**A search over the biaxial strain in the (0001) plane for a chosen minimum direct gap of Li2TaSbO6 (R3)**

For Li2TaSbO6 (R3), the goal is a minimum direct gap of 3.579 eV within 0.005 eV, and PBE calculations in CP2K 2026.2 are used to find the biaxial strain in the (0001) plane that achieves it. All structures had previously been relaxed with LDA, a different method from the one used for the properties. Because the runs could be performed only at -1, -0.5, 0, +0.5 and +1 %, the search for the wanted value is restricted to these settings.

A first calculation at 0 % gives 3.611 eV. This is too high, and a single run does not show which way to go, so a second run is made at +0.5 %. It gives 3.581 eV. The result falls within the tolerance, which ends the search after two runs.